The question was which of 15 crystals that contain germanium has a band gap of 4.72 eV, within 0.20 eV. The band gap had to be calculated with LAK in VASP for one candidate at a time. The crystal structures had been relaxed beforehand with PBE. Each candidate's mean atomic mass, known in advance, is given below:

| candidate | structure | mean atomic mass (u) |
|---|---|---|
| LaNi2Ge2 | I4/mmm | 80.31 |
| Si5GeN8 | Pm | 23.22 |
| Si5GeP4N4 | Pm | 28.07 |
| Ge5Pb | C2/m | 95.06 |
| HfSi2GeO8 | Pmmm | 36.27 |
| TiGe2O6 | C2 | 32.12 |
| SiGe | P3m1 | 50.36 |
| SiGe | wurtzite | 50.36 |
| Co2SiGe | Pmc2_1 | 54.65 |
| Si6Ge3PbC4 | R3m | 45.83 |
| HfAl2GeO6 | P4/mmm | 40.11 |
| Ge5Te3SeS | I4mm | 85.70 |
| Ge3Pb | P6_3mc | 106.27 |
| Ge13Pb3 | P3m1 | 97.86 |
| HfSiGe3SnN8 | Pm | 46.80 |

The search was guided by a trend seen in earlier results for crystals that contain germanium, namely that a higher mean atomic mass mostly comes with a smaller band gap.

I began with Ge5Pb, whose band gap came out as 0.00 eV. That is too low, so I took a crystal with a lower mean atomic mass next: Si5GeN8, with a mean atomic mass of 23.22 u. It gave 4.86 eV. This crystal is therefore the one sought, found after two runs.